We seek, among 13 crystals of space group P1, a crystal whose formation energy is -2.199 eV/atom, to within 0.100 eV/atom. Candidates are calculated one after another with r2SCAN in the unnamed plane-wave code.

The following table gives the volume per atom of the candidates. The values come from earlier calculations.

```
candidate      volume per atom (Å³)
MgGa2Te3Se                     30.9
AlGaIn4As4P2                   25.5
YScSiGeO7                      12.6
AlAgSiTeSe3                    26.4
Y2Ga9InN12                     12.7
Al2GaInN4                      11.8
TaSbO5                         13.7
In4As2PN                       24.1
BeCu2GeTe3Se                   24.2
ZrW3O8                         10.6
ZnAg2GeTe2Se2                  27.6
ScGaSiGeO7                     11.3
Si8Ge2SnC                      19.5
```

In earlier results for crystals of space group P1, the volume per atom and the formation energy mostly rise together, so a larger volume per atom points to a higher formation energy. This rule informs the choice. Starting with Y2Ga9InN12, we obtain -0.689 eV/atom. The value lies above the target. A smaller volume per atom is called for, and ZrW3O8, at 10.6 Å³, gives -2.204 eV/atom. This meets the target of -2.199 eV/atom within the tolerance. The crystal sought has been found after two runs.